Task: among 12 crystals that contain gallium, find one with a minimum direct gap of 1.777 eV, within 0.100 eV. Method: WC. Program: ABINIT 10.8.3. One candidate per run. These calculations start from structures relaxed with another method, r2SCAN. For every candidate, the mean atomic mass is known in advance. It is listed below.

| candidate | structure | mean atomic mass (u) |
|---|---|---|
| AlGa2In3P6 | Pm | 58 |
| LuGaO3 | C2/m | 59 |
| Al2GaSb3 | I-4m2 | 81 |
| Al2GaB2As5 | Imm2 | 52 |
| K2GaBO4 | F-43m | 28 |
| GaAgSeS | I2_12_12_1 | 72 |
| GaInO3 | R3m | 47 |
| GaAl3N4 | P-43m | 26 |
| Al2GaAs3 | I-4m2 | 58 |
| Al2GaP3 | I-4m2 | 36 |
| Al5GaAs3P3 | P3m1 | 44 |
| LuGaO3 | R3m | 59 |

Among crystals that contain gallium, a higher mean atomic mass mostly goes with a smaller minimum direct gap, according to earlier results. We use this to choose the next candidate.

The first candidate, GaInO3, gives 0.749 eV. The result is too low. Next is a crystal with a lower mean atomic mass: K2GaBO4, with 28 u. It gives 3.477 eV. Too high. So the next candidate has a higher mean atomic mass. This is Al5GaAs3P3, at 44 u. Result: 1.466 eV. A linear estimate places the target near a mean atomic mass of 42 u. The next candidate is Al2GaP3 (36 u), the closest of those remaining, with a result of 1.724 eV. The candidate Al2GaP3 gives 1.724 eV, which meets the target of 1.777 eV. The search used four runs.